Finding a crystal with a target electron affinity among films that contain phosphorus

Which of 11 films that contain phosphorus has an electron affinity of 3.86 eV, within 0.06 eV? We calculate the electron affinity for one candidate at a time, with HSE06@PBE in GPAW 26.7.0. The crystal structures were relaxed beforehand with another method, PBE. Earlier calculations give the band gap of each candidate:

```
candidate	crystal structure	film	band gap (eV)
AlGaSbP(11-20)	R3m	8.3 Å	1.5
Al5As4P(100)	Imm2	8.0 Å	1.9
AlIn2AsP2(100)	Imm2	4.2 Å	2.6
In3AsP2(11-20)	P3m1	4.3 Å	2.3
Al2AsP(11-20)	R3m	6.0 Å	1.0
SrMgCdP2(0001)	–	15 Å, Mg at the surface	1.8
Ga2InAsP2(100)	–	8 Å, As at the surface	1.9
AlGa5P6(010)	Cm	5.8 Å	1.2
Al2GaP3(11-20)	P3m1	7.8 Å	2.1
AlGaTlP3(010)	Imm2	4.0 Å	2.1
AlGa3AsP3(010)	Cm	9.8 Å	1.7
```

In earlier results for films that contain phosphorus, the electron affinity mostly falls as the band gap rises, so a larger band gap points to a smaller electron affinity. This guides our choice. Starting with SrMgCdP2(0001), we get an electron affinity of 2.43 eV. That is too low, so the next crystal should have a smaller band gap: Al2AsP(11-20), with 1.0 eV. It gives 4.86 eV. A straight line through the last two results puts the target at a band gap of about 1.3 eV. Of the crystals left, AlGa5P6(010) (1.2 eV) comes nearest, and it gives 4.80 eV. Too high. We pick a crystal with a larger band gap, AlGa3AsP3(010) (1.7 eV), and get 4.10 eV. The search ends here without a match. From the results so far and the search rule, the crystal we want should have a band gap between 1.7 eV and 1.8 eV, but none of the untried candidates falls in that range. The closest result was that of AlGa3AsP3(010), at 4.10 eV.